We search 10 films that contain scandium for a minimum direct gap of 2.00 eV, allowing 0.10 eV. The candidates are calculated one after another with PBEsol, using Quantum ESPRESSO 7.5.

We begin from earlier calculations, which give the following mean nearest-neighbour distance for the candidates.

```
candidate             crystal structure                   film  mean nearest-neighbour distance (Å)
ScZnAlO4(11-20)                     R3m                  6.5 Å                               1.8753
Sc3InN4(110)                     P4/mmm                 11.3 Å                               2.1987
ScAuO2(10-10)                  P6_3/mmc                 13.9 Å                               2.0339
Sc4AlN5(110)                       I4/m                 19.6 Å                               2.1190
LaScO3(10-10)                  P6_3/mmc                  6.5 Å                               2.0870
Y6Sc3Al3S4O14(11-20)                  –  8 Å, S at the surface                               2.0262
LiScTe2(11-20)                      R3m                  4.6 Å                               2.7524
Sc2GeTe4(100)                     I-4m2                 11.7 Å                               2.7788
ScAlCu2O4(010)                     C2/m                  7.6 Å                               1.8511
Sc3Ga2N5(110)                    I4/mmm                  8.8 Å                               2.1216
```

Earlier results for films that contain scandium show that those with a larger mean nearest-neighbour distance mostly have a smaller minimum direct gap. This guides the choice.

We begin with Sc2GeTe4(100). Its minimum direct gap comes out as 0.69 eV. This is too low, so the next candidate should have a smaller mean nearest-neighbour distance: Sc3InN4(110), with 2.1987 Å. It gives 0.84 eV. The result is below the target. We therefore turn to a crystal with a smaller mean nearest-neighbour distance, namely ScAlCu2O4(010) (1.8511 Å), and obtain 1.96 eV. This is the crystal we were looking for, so the search ends here.